### Searching crystals of space group Pnc2 that contain oxygen for a target minimum direct gap

We have 11 crystals of space group Pnc2 that contain oxygen and want one whose minimum direct gap is 3.149 eV, give or take 0.040 eV. The minimum direct gap is calculated with PBEsol in VASP 6.6.1, one candidate at a time. The table below collects the mean nearest-neighbour distance of each candidate, taken from earlier calculations.

```
candidate  mean nearest-neighbour distance (Å)
SnSiO4                                  1.7932
HfTiO4                                  1.9104
TaNbAl2O8                               1.8888
ScTaO4                                  1.9539
ZrHfO4                                  2.0343
LuTaO4                                  1.9597
HfSnO4                                  2.0301
Y2TaNbO8                                1.9803
Sc2TaNbO8                               1.9649
TiGeO4                                  1.8692
ZrTiO4                                  1.9095
```

Earlier results for crystals of space group Pnc2 that contain oxygen show that those with a larger mean nearest-neighbour distance mostly have a larger minimum direct gap. We use this to guide the choice.

Starting with TiGeO4, we get a minimum direct gap of 2.728 eV. The value is too low, so we went for HfTiO4, which has a larger mean nearest-neighbour distance of 1.9104 Å. It gives 3.159 eV. With that, we have found the crystal we wanted, and no further candidates need checking.